The question is at which biaxial strain in the (0001) plane the density of TaMoSe4 (P-6m2) reaches 7.90 g/cm³, within 0.01 g/cm³. Calculations with PBE+D3(BJ) in VASP answer it. No runs can be made at settings other than 0, +1, +2 and +3 %.

The search starts at 0 %. The result is 8.07 g/cm³. The current value is too high. It is known that stretching a crystal usually lowers its density. The next setting is chosen on that basis. The run uses +1 %. It gives 7.98 g/cm³. By a straight line through the last two points, the target lies near +1.9 %. +2 % is the nearest setting available. It yields 7.89 g/cm³. This matches the target of 7.90 g/cm³ closely enough. The search ends.